**Selecting a crystal with a target change in volume per atom from point defects in crystals that contain titanium**

From 11 point defects in crystals that contain titanium, a crystal with a change in volume per atom of 0.996 %, within 0.200 %, was sought. Each candidate was calculated individually with r2SCAN+D3(BJ) in VASP 6.6.1. The table below gives the distance to the site's neighbours for each candidate, as obtained in previous calculations.

| candidate | crystal structure | defect | mean distance to neighbours (Å) |
|---|---|---|---|
| TiSnSeS3 | P3m1 | Bi-doped, cell of 24 atoms | 2.97 |
| Zr2TiSe6 | C2/m | La-doped, cell of 27 atoms | 2.91 |
| TiMoSeS3 | P3m1 | Bi-doped, cell of 24 atoms | 2.73 |
| ZrTiSe4 | P2/m | 25% Bi | 3.00 |
| HfTiSe2S2 | P2/m | Sb-doped, cell of 24 atoms | 2.64 |
| TiMoS4 | P-6m2 | Se-doped, cell of 24 atoms | 2.54 |
| Hf2TiS6 | P-3m1 | 25% In | 2.58 |
| TiPtTe2Se2 | P-3m1 | Al-doped, cell of 24 atoms | 2.70 |
| TiPt3Se7S | Pm | 14.3% Br | 2.75 |
| TiSnSe4 | P3m1 | Cl-doped, cell of 24 atoms | 2.62 |
| ZrHfTi2Se8 | P3m1 | 12.5% P | 2.47 |

For point defects in crystals that contain titanium, previous results indicated that a larger distance to the site's neighbours was mostly accompanied by a larger change in volume per atom. This trend was used to choose the next candidate.

1. Starting with Sb-doped HfTiSe2S2, we obtained 2.485 %.
2. The result was too high, so a crystal with a smaller distance to the site's neighbours was chosen next: Se-doped TiMoS4, with a distance to the site's neighbours of 2.54 Å. It gave 0.950 %.

This crystal was therefore the one sought, and the search ended.